Which of 12 crystals of space group P4/mmm that contain tungsten has a Debye temperature of 364.7 K, within 6.0 K? I calculate the Debye temperature with MACE-MPA-0 in MACE 0.3.16, one candidate at a time. Earlier calculations provide the volume per atom for each candidate, as follows.

<table>
<tr><th>candidate</th><th>volume per atom (Å³)</th></tr>
<tr><td>CoRu2W</td><td>13.5</td></tr>
<tr><td>AlCo2W</td><td>12.3</td></tr>
<tr><td>WMoO6</td><td>14.3</td></tr>
<tr><td>NbWGe4</td><td>16.0</td></tr>
<tr><td>TaIr2W</td><td>15.5</td></tr>
<tr><td>TaWGe4</td><td>16.0</td></tr>
<tr><td>VWGe4</td><td>15.2</td></tr>
<tr><td>TaAlW4Mo2</td><td>16.0</td></tr>
<tr><td>TiTaW2</td><td>16.6</td></tr>
<tr><td>NiWSi2</td><td>12.8</td></tr>
<tr><td>Ta4WMo5</td><td>16.7</td></tr>
<tr><td>Co2RhW</td><td>12.7</td></tr>
</table>

Among crystals of space group P4/mmm that contain tungsten, those with a larger volume per atom have mostly shown a lower Debye temperature in earlier results. I relied on this when selecting candidates.

The first candidate is VWGe4, with a Debye temperature of 439.8 K. Since the value is above the target, I choose TiTaW2, whose volume per atom is larger at 16.6 Å³. Its result is 270.1 K. That is too low, so I take a crystal with a smaller volume per atom next: TaIr2W, with 15.5 Å³. It gives 363.2 K. This is the crystal I was looking for.